TiPt8 (I4/mmm): the share of Pt replaced by Au that gives a chosen density

The density of TiPt8 (I4/mmm) should reach 17.6 g/cm³ within 0.1 g/cm³. The share of Pt replaced by Au is varied to find the point. Method: EAM, program: LAMMPS 22 Jul 2025. Calculations can be done for 0, 37.5, 50, 87.5 and 100 % and for no other settings.

First setting 50 %. The value comes out as 18.5 g/cm³. This is too high. One run does not show which way to go, so a second run is made at 37.5 %. It gives 18.7 g/cm³. The change was in the wrong direction. A run at 87.5 %, on the other side, gives 17.6 g/cm³. The value is within the tolerance. The target was 17.6 g/cm³. Runs made: three runs.